The aim here is a lattice thermal conductivity at 300 K of 433.82 W/(m K) for BP (wurtzite), accurate to 5.00 W/(m K), and the setting to vary is the pressure. All runs use PBEsol in ABINIT. The calculations are limited to a fixed set of settings, namely 0, 1.5, 3 and 6 GPa, and no values in between are available.

Starting at 1.5 GPa, we find 461.98 W/(m K). The result lies above the target, and one run alone does not tell us the direction. At 6 GPa we get 536.93 W/(m K). A linear estimate from the last two runs puts the target at roughly −0.2 GPa. The nearest setting is 0 GPa, which gives 436.38 W/(m K). That meets the tolerance, and we can stop after three runs.